# Finding the pressure that gives AlGaSbAs (R3m) a chosen band gap

The target is a band gap of 0.393 eV for AlGaSbAs (R3m), within 0.010 eV, and the variable to adjust is the pressure. Each run was a calculation with PW91 in FLEUR. The geometries come from an earlier relaxation with PBE. In practice, runs were possible at the following settings and no others: 0, 1, 2 and 3 GPa.

The search began with a run at 0 GPa, giving 0.229 eV. The first run used the setting at one end of the available range, and the value it gave was too low. This meant that only the settings on one side of it were left to try, so the next run used 2 GPa, which gave 0.387 eV. The result is within the tolerance of the target, so the search finished after two runs.